# Picking one of the films with (11-20) faces that contain oxygen by its electron affinity

Among 11 films with (11-20) faces that contain oxygen, we looked for one with an electron affinity of 3.625 eV, within 0.100 eV. The electron affinity was calculated with r2SCAN+D3(BJ)-ATM in the unnamed code, candidate by candidate.

Each candidate had a band gap from previous calculations. These values are listed below.

```
candidate,crystal structure,film,band gap (eV)
AlGaCu2O4(11-20),P-3m1,4.4 Å,1.130
MgZn2O3(11-20),P3m1,9.8 Å,2.103
Y2O3(11-20),P-3m1,9.2 Å,3.162
MgZnO2(11-20),R-3m,4.5 Å,0.481
LaYO3(11-20),P-3m1,5.6 Å,2.817
CuScO2(11-20),R-3m,6.4 Å,2.522
MgSnO3(11-20),R-3,8.0 Å,1.971
KSrCO3F(11-20),P-6m2,5.2 Å,4.247
KCaCO3F(11-20),P-6m2,10.3 Å,4.724
KBrO3(11-20),R3m,8.9 Å,4.675
RbBrO3(11-20),R3m,9.2 Å,4.666
```

We relied on a trend seen in films with (11-20) faces that contain oxygen. Where the band gap was larger, the electron affinity was mostly smaller. The next candidate was picked on that basis.

We started with KCaCO3F(11-20). It gave 1.293 eV.

Too low. The next candidate needed a smaller band gap. MgZn2O3(11-20) had 2.103 eV and gave 3.666 eV.

That was within the tolerance, so this crystal was the one sought. No more crystals were tried.